# W2MoSi6 (C222): setting the uniaxial stress by changing the strain along [001] under uniaxial stress

For W2MoSi6 (C222), the strain along [001] under uniaxial stress is changed until the uniaxial stress is -3.3 GPa, within 0.3 GPa. All runs are done with PBE in VASP. Only the values -1, -0.5, +0.5 and +1 % can be sampled in the calculations.

The starting point is -0.5 %. It gives -1.7 GPa. The last value was too high. It is known that more stretching needs more tensile stress. This points to -1 % as the next setting. The run gave -3.5 GPa. The result is within the tolerance, so the search stops. In total we made two runs.